### Finding the share of In replaced by Pb at which In2Ru (P4/mmm) reaches a target volume per atom

Using HSE06 in the unnamed code, we look for the share of In replaced by Pb that brings the volume per atom of In2Ru (P4/mmm) to 20.848 Å³, within 0.100 Å³. What we have to work with is a fixed set of settings, namely 0, 25, 50, 75 and 100 %.

Our opening run at 75 % yields 22.927 Å³.

We're too high, and we need a second point to see the trend, so we run at 100 %. The result is 23.624 Å³.

A straight line through the last two runs reaches the target at about 0 %. The nearest setting we can use is 0 %, and it gives 20.900 Å³.

So we have hit the target of 20.848 Å³ within the tolerance, and it took three runs in total.